We seek the share of N replaced by C at which ZrN (rock salt) has a lattice parameter a of 4.6443 Å, to within 0.0010 Å. The lattice parameter a is calculated with SevenNet-0 using SevenNet 0.13.0. Consider only 0, 6.25, 12.5 and 25 %, since runs at any other setting are not possible here.

We begin at 0 % and obtain 4.6158 Å.

At the outermost setting the value is too low. The remaining candidates all lie on one side, and the next is 6.25 %. This run gives 4.6230 Å.

From the last two runs, a linear estimate gives 24.7 %. The run at the nearest setting, 25 %, yields 4.6446 Å.

The result is within the tolerance of the target value, so no further run is needed. The search took three runs.